# Search over pressure for a target density of NiSi2 (fluorite)

This search looks for the pressure that gives NiSi2 (fluorite) a density of 5.056 g/cm³ ± 0.020 g/cm³. The runs are made with PBEsol in GPAW. The available settings are limited to 0, 3, 6 and 9 GPa.

The first run is at 3 GPa and gives 4.933 g/cm³.

So far the value is too low. It is known that pressure raises the density. This points to 6 GPa as the next setting. The result is 5.015 g/cm³.

The direction was right, but the step was too small. The next run is at 9 GPa and gives 5.094 g/cm³.

The search ends without a match. Between the neighbouring settings 6 GPa and 9 GPa, the results bracket 5.056 g/cm³. Neither is close enough. The best is 9 GPa, with 5.094 g/cm³. A straight line puts the target at about 7.6 GPa.